### Identifying a crystal among crystals of space group P-3m1 with a required minimum direct gap

Which of 9 crystals of space group P-3m1 has a minimum direct gap of 0.79 eV, within 0.06 eV? The minimum direct gap is calculated for one candidate at a time with LDA+U in SIESTA 5.4.2. For each candidate, the mean nearest-neighbour distance has already been calculated. These values are as follows.

<table>
<tr><th>candidate</th><th>mean nearest-neighbour distance (Å)</th></tr>
<tr><td>ScInCu2O4</td><td>1.893</td></tr>
<tr><td>ScAlCu2O4</td><td>1.867</td></tr>
<tr><td>ScGaCu2O4</td><td>1.874</td></tr>
<tr><td>AlInCu2S4</td><td>2.223</td></tr>
<tr><td>AlInCu2O4</td><td>1.883</td></tr>
<tr><td>Sr2NiPtO6</td><td>2.032</td></tr>
<tr><td>AlInCu2Se4</td><td>2.356</td></tr>
<tr><td>Ca2NiPtO6</td><td>1.982</td></tr>
<tr><td>AlGaCu2O4</td><td>1.861</td></tr>
</table>

Among crystals of space group P-3m1, a larger mean nearest-neighbour distance has in earlier results mostly gone together with a smaller minimum direct gap. The search makes use of this tendency.

The first result, for AlInCu2S4, is 1.37 eV. The last value being too high, AlInCu2Se4 follows, with a larger mean nearest-neighbour distance of 2.356 Å. It returns 0.80 eV. Since the value is sufficiently close to the target of 0.79 eV, this is the crystal that was being looked for. The search required two runs.